The question is at which pressure the linear thermal expansion coefficient at 300 K of Sr (fcc) reaches 18.90 ×10⁻⁶/K, within 0.40 ×10⁻⁶/K. Calculations with PBEsol in Quantum ESPRESSO 7.5 provide the answer. Only the settings 0, 0.5, 1 and 1.5 GPa can be examined, as the runs are restricted to these values.

The search begins at 0 GPa, where the value is 22.10 ×10⁻⁶/K. With the first run placed at one end of the range of settings and its result too high, the remaining candidates all lay on one side, and the following run, at 1 GPa, gave 16.25 ×10⁻⁶/K. A linear estimate based on the two most recent runs places the target near 0.55 GPa, so the next calculation is made at 0.5 GPa, the closest available setting. It yields 19.07 ×10⁻⁶/K. The result of 19.07 ×10⁻⁶/K at 0.5 GPa lies within the tolerance, and the search ends after three runs.